The question is at which biaxial strain in the (010) plane the strain normal to the plane of In2SiGeO7 (Cm) reaches -1.3 %, within 0.2 %. We answer it with PBEsol calculations in the unnamed code. Runs exist for -2, -1, +1 and +2 %. Those are the only settings we can pick from.

At +2 %, the first calculation comes out at -2.3 %.

The value so far is too low. We know that a crystal that is stretched in a plane usually gets thinner across it, so the next setting should lie on the side that corrects this. That points to -1 %, which gives 1.2 %.

Using a straight line through the two latest runs, we'd expect the target at about +1.1 %. We run the nearest setting, +1 %, and get -1.2 %.

That is within the tolerance, so the search ends here, after three runs.